Finding a crystal with a set elastic constant C12 among crystals that contain molybdenum

Among 11 crystals that contain molybdenum, we look for one with an elastic constant C12 of 238.7 GPa, to within 6.0 GPa. Calculations use SevenNet-l3i5 in SevenNet 0.13.0, one candidate per run. We start from the volume per atom of each candidate, known from earlier calculations:

```
candidate              volume per atom (Å³)
RuMoSi (half-Heusler)                 16.08
CoMo2 (fluorite)                      15.82
TiAlCo8Mo2 (P3m1)                     12.11
TiCo6Mo (P-6m2)                       11.52
NbMoN2 (P3m1)                         10.69
HfMo2C3 (P-3m1)                       11.08
Hf3Mo3Sn2 (R32)                       18.91
CrMo3C2N2 (P-6m2)                      9.89
Ta3Mo3Si2C4 (P-3m1)                   12.66
Zr3VMo2N6 (P3m1)                      11.19
MoTeBr (F-43m)                        26.08
```

Earlier results for crystals that contain molybdenum point to a trend. A larger volume per atom mostly comes with a lower elastic constant C12, so we pick candidates accordingly. For Zr3VMo2N6, the first crystal calculated, the elastic constant C12 is 222.7 GPa. That's too low, so next is a crystal with a smaller volume per atom: CrMo3C2N2, at 9.89 Å³. It gives 279.7 GPa. From the last two results, a linear estimate places the target at a volume per atom of about 10.83 Å³. Among the candidates left, NbMoN2 with 10.69 Å³ is nearest. It gives 257.4 GPa. That result is too high, so a crystal with a larger volume per atom comes next: HfMo2C3, whose volume per atom is 11.08 Å³. It gives 224.8 GPa. The search ends here without a match. Going by the results so far and the rule that guided the search, the crystal we want should have a volume per atom between 10.69 Å³ and 11.08 Å³, but none of the untried candidates falls in that range. The closest result came from HfMo2C3, at 224.8 GPa.